## Finding the strain along [0001] under uniaxial stress that gives CoPd (R-3m) the wanted volume per atom

This search concerns CoPd (R-3m). We want the strain along [0001] under uniaxial stress at which its volume per atom is 12.744 Å³, within 0.010 Å³. All runs use PBEsol in Quantum ESPRESSO 7.5. You can run the calculation at -1, 0, +1 and +2 %, but at no other setting.

Run 1 is at 0 %. We get 12.808 Å³. With -1 % we get 12.741 Å³. We chose this setting because the last value was too high and stretching a crystal usually gives it more volume. This is close enough to 12.744 Å³. We stop after two runs.